**Finding the biaxial strain in the (001) plane that gives Ca3BN3 (P4/mmm) a chosen mean nearest-neighbour distance**

Task: find the biaxial strain in the (001) plane at which Ca3BN3 (P4/mmm) has a mean nearest-neighbour distance of 1.914 Å, give or take 0.001 Å. Each run uses SevenNet-l3i5 in SevenNet 0.13.0. We can only run the calculations at -3.6, -2.4, -1.2 and 0 %.

The first run is at -2.4 %. It gives 1.918 Å. That is too high. One run cannot show which way to go, so we try a second setting, at 0 %. It gives 1.911 Å. Fit a straight line to the last two points. It meets the target at about -1.0 %. So the next run is at -1.2 %, the nearest setting, and gives 1.914 Å. That lies within the tolerance. The search is complete after three runs.